Calculations with r2SCAN in VASP locate the share of B replaced by Ga at which the density of BN (zinc blende) comes to 6.1 g/cm³, accepting a deviation of 0.1 g/cm³. We compute this quantity only at 0, 25, 50, 75 and 100 %.

We start at 0 % and obtain 3.5 g/cm³.
Because the first run sits at an extreme setting and its value falls short of the target, every remaining candidate lies on one side. The next run uses 50 % and yields 5.3 g/cm³.
A straight line through the last two runs reaches the target at about 72 %. The nearest available setting, 75 %, gives 5.8 g/cm³.
Drawing a straight line through the two latest results places the target at about 90 %. At the nearest setting, 100 %, we find 6.1 g/cm³.
This run satisfies the tolerance and completes the search.